Task: find the biaxial strain in the (001) plane that brings the Fermi velocity of ZrN (rock salt) to 9.873 ×10⁵ m/s (tolerance 0.020 ×10⁵ m/s). Method: PBEsol, program: the unnamed code. Admissible settings: 0, +0.8, +1.6 and +2.4 %. No intermediate values can be computed.

A first calculation at 0 % returns 10.303 ×10⁵ m/s.

The first run, made at the end of the available range, gave too high a value. This leaves the settings on one side only. Of these, +1.6 % is next, and it yields 9.994 ×10⁵ m/s.

From the last two runs, a straight line puts the target near +2.23 %. Taking the closest setting, +2.4 %, gives 9.869 ×10⁵ m/s.

The result lies within the tolerance, and the search stops here, after three runs.